Among 14 crystals of space group P4/mmm that contain lead, which one has a volume per atom of 23.64 Å³, within 0.70 Å³? I find out with LDA calculations in CP2K 2026.2, one crystal at a time. The mean atomic mass of each candidate is already known and listed below.

```json
[
  {"candidate": "ZnPbBi2", "mean atomic mass (u)": 173},
  {"candidate": "LaSn2Pb", "mean atomic mass (u)": 146},
  {"candidate": "Pb2SeS", "mean atomic mass (u)": 131},
  {"candidate": "ZnPbSeS", "mean atomic mass (u)": 96},
  {"candidate": "CaZr2PbO6", "mean atomic mass (u)": 53},
  {"candidate": "SnPb3S4", "mean atomic mass (u)": 109},
  {"candidate": "SnPb3Te4", "mean atomic mass (u)": 156},
  {"candidate": "Pb2TeS", "mean atomic mass (u)": 144},
  {"candidate": "SnPb3Te3S", "mean atomic mass (u)": 144},
  {"candidate": "MgPbSeS", "mean atomic mass (u)": 86},
  {"candidate": "FePbO2", "mean atomic mass (u)": 74},
  {"candidate": "SnPb3Se4", "mean atomic mass (u)": 132},
  {"candidate": "Mg4SiPb", "mean atomic mass (u)": 55},
  {"candidate": "SnPb3Te3Se", "mean atomic mass (u)": 150}
]
```

In earlier results for crystals of space group P4/mmm that contain lead, the mean atomic mass and the volume per atom mostly rise together: a higher mean atomic mass usually means a larger volume per atom. I let this guide the search. I start with Pb2SeS. The calculation gives 25.82 Å³. The result is above the target. I therefore choose SnPb3S4, with a lower mean atomic mass of 109 u, and get 24.07 Å³. This is the crystal I was looking for, so the search ends after two runs.